We search 12 single layers for a density of states near the Fermi level of 0.432 states/eV per atom, allowing 0.040 states/eV per atom. The density of states near the Fermi level of each candidate is computed separately with revPBE in SIESTA 5.4.2.

For each candidate, the mean nearest-neighbour distance is known from earlier calculations and is shown below.

```
candidate   mean nearest-neighbour distance (Å)
HfSnTe2Se2                                 2.79
ZrSnSe4                                    2.75
CoTe2                                      2.60
CoS2                                       2.28
NbSO                                       2.24
CoSe2                                      2.43
HfWTe2Se2                                  2.69
HfPbTe2Se2                                 2.80
TaO2                                       2.09
NbSeO                                      2.29
VBrO                                       2.17
ZrSnTe4                                    2.96
```

The choice is guided by earlier results for single layers: where the mean nearest-neighbour distance is larger, the density of states near the Fermi level is mostly lower.

Starting with CoTe2, we obtain 0.828 states/eV per atom.

Since the value is above the target, we turn to ZrSnTe4, with a larger mean nearest-neighbour distance of 2.96 Å. It returns 0.361 states/eV per atom.

The value is short of the target, so we pick HfPbTe2Se2, whose mean nearest-neighbour distance is smaller at 2.80 Å. The calculation gives 0.429 states/eV per atom.

This crystal falls within the tolerance and is therefore the match. The search took three runs.